## Finding the biaxial strain in the (0001) plane that gives Sb (R-3m) a target minimum optical phonon frequency

For Sb (R-3m) we ask which biaxial strain in the (0001) plane gives a minimum optical phonon frequency of 65.1 cm⁻¹ within 1.0 cm⁻¹. The answer comes from a series of WC calculations carried out in SIESTA. The available settings are 0, +0.75, +1.5 and +2.25 %, and no others can be used for a run.

The first run, at 0 %, gives 87.4 cm⁻¹. The first run used a setting at one end of the range, and its value came out too high. That leaves only settings on one side, so the next run uses +1.5 %, which gives 74.2 cm⁻¹. A linear estimate from the last two runs puts the target near +2.53 %. We run at +2.25 %, the closest available setting, and get 65.2 cm⁻¹. Since this lies within the tolerance, we stop here.

The table below lists every run described above, in the order in which it was made.

<table>
<tr><th>strain (%)</th><th>min. optical phonon at Γ (cm⁻¹)</th></tr>
<tr><td>0</td><td>87.4</td></tr>
<tr><td>1.5</td><td>74.2</td></tr>
<tr><td>2.25</td><td>65.2</td></tr>
</table>